**Tuning the volume per atom of ZnCd3Se4 (P3m1) through the biaxial strain in the (0001) plane**

I looked for the biaxial strain in the (0001) plane at which ZnCd3Se4 (P3m1) has a volume per atom of 25.52 Å³, within 0.04 Å³. The runs used Stillinger-Weber in LAMMPS. The calculations can only be done at -2.25, -1.5, -0.75 and 0 %, so those are the values to pick from.

I began with a run at 0 %. It came out at 26.32 Å³. The value is too high. From physics, stretching a crystal usually gives it more volume. So the next run uses -1.5 %. The result is 25.79 Å³. Drawing a straight line through the last two points gives about -2.26 %. The closest I could run was -2.25 %, which gave 25.52 Å³. This lies within the tolerance of the target. The search took three runs.